For HgZnTe2 (R3m), the aim is an electron affinity of 3.93 eV, within 0.03 eV. The question is what thickness of a film with (11-20) faces gets there, and HSEsol calculations in the unnamed plane-wave code answer it. Structural relaxation was done beforehand, with r2SCAN. Not every setting is open to calculation. Runs can be carried out at 4.4, 6.7, 8.9 and 11.1 Å only.

The first run, at 4.4 Å, gives 3.35 eV. A shortfall at the very edge of the range tells us where not to look. The search therefore continues on the one remaining side with 6.7 Å, which returns 3.79 eV. That was a move in the right direction, only too short. A run further on, at 11.1 Å, yields 3.95 eV. At 11.1 Å, with 3.95 eV, the target of 3.93 eV is reached within the tolerance.

The table that follows gathers every run in this search, from first to last.

```
thickness (Å)  electron affinity (eV)
4.4                              3.35
6.7                              3.79
11.1                             3.95
```